### Finding the biaxial strain in the (11-20) plane that gives GaAl3N4 (R-3m) a chosen density

For GaAl3N4 (R-3m), we searched for the biaxial strain in the (11-20) plane at which the density equals 5.03 g/cm³ to within 0.01 g/cm³, using PBE as implemented in VASP. The setting can take only the values -1.5, -0.75, 0, +0.75 and +1.5 %, and no other values were available for the calculations.

The first run, at -0.75 %, gives 4.96 g/cm³. Our value is too low. We know that stretching a crystal usually lowers its density, so the next setting to try is -1.5 %, and it yields 5.03 g/cm³. This is within the tolerance of the target, and the search ends here.